At which pressure does the lattice parameter c of WMoO6 (P4/mmm) come to 7.4801 Å, within 0.0050 Å? This is determined from PET-MAD-S 1.6 calculations carried out in UPET. Within the present scheme, calculations are possible exclusively at 0, 2.5, 5, 7.5 and 10 GPa.

The search begins at 0 GPa, where the value is 7.5871 Å. The current value is too high. It is known that pressure usually shortens the lattice parameters. The search therefore moves to 2.5 GPa, which yields 7.5584 Å. The straight line through the two most recent results meets the target at roughly 9.3 GPa. At 10 GPa, the nearest setting that can be used, the calculation gives 7.4812 Å. Since this is within the tolerance, the search terminates here, having required three runs.

A complete record of the runs described above, in the order in which they were made, is given in the following table.

| pressure (GPa) | c (Å) |
|---|---|
| 0 | 7.5871 |
| 2.5 | 7.5584 |
| 10 | 7.4812 |